To find where the density of states near the Fermi level of NiCuRu (Imm2) comes to 1.391 states/eV per atom, within 0.004 states/eV per atom, we vary the pressure and calculate each setting with r2SCAN in VASP. We can compute the crystal only at 0, 2.5, 5, 7.5 and 10 GPa.

The first run, at 7.5 GPa, gives 1.328 states/eV per atom. We are below the target but cannot yet tell which way to move, so the next run uses 10 GPa and returns 1.310 states/eV per atom.

Fitting a straight line to the last two runs, we expect the target at about -1.2 GPa. The run at 0 GPa, the nearest setting, returns 1.391 states/eV per atom. This one is within the tolerance, and the search finishes.